## Progress on finding the pressure that gives RbTe2Se6 (R-3m) the wanted lattice parameter a

For RbTe2Se6 (R-3m) we set out to find the pressure at which its lattice parameter a reaches 9.384 Å, within 0.020 Å, by calculation with rev-vdW-DF2 in CP2K. Only the settings 0, 1, 2 and 3 GPa were available for runs, and no values between them have been computed.

Our starting point was 0 GPa, where the calculation gave 9.624 Å.
The value obtained so far was too high, and since pressure usually shortens the lattice parameters, the search moved to 2 GPa, which gave 9.370 Å.
That is close enough to the target of 9.384 Å, and no further runs were needed.